We look for a crystal with a net spin moment per atom of 0.180 μB, give or take 0.040 μB, among 10 crystals of space group P-4m2. Each candidate is calculated in turn with r2SCAN in VASP. All structures used here were first relaxed with PBEsol.

The table below gives the density of states near the Fermi level for each candidate, taken from earlier calculations.

```
candidate,DOS within 0.2 eV of the Fermi level (states/eV per atom)
Co3Pd3PtW,0.7
MnCo4Ni3,0.7
Mn3In2Ru3C2,0.7
VFeN2,0.7
Co3Ni3Cu2,0.9
AlRuN2,0.6
NbVO4,0.1
KVCuN2,0.3
CrFeN2,0.5
MnCo2Ni4Pd,0.8
```

Earlier results suggest a useful rule for crystals of space group P-4m2: those with a higher density of states near the Fermi level mostly have a larger net spin moment per atom. The search followed this rule.

1. For Co3Ni3Cu2, the first candidate, the calculated net spin moment per atom is 0.934 μB.
2. The result is above the target. We therefore pick CrFeN2, whose density of states near the Fermi level is lower at 0.5 states/eV per atom, and obtain 0.514 μB.
3. Too high, so we move to a lower density of states near the Fermi level. The candidate KVCuN2 has 0.3 states/eV per atom and gives 0.200 μB.

This is the crystal we were looking for, so the search ends here.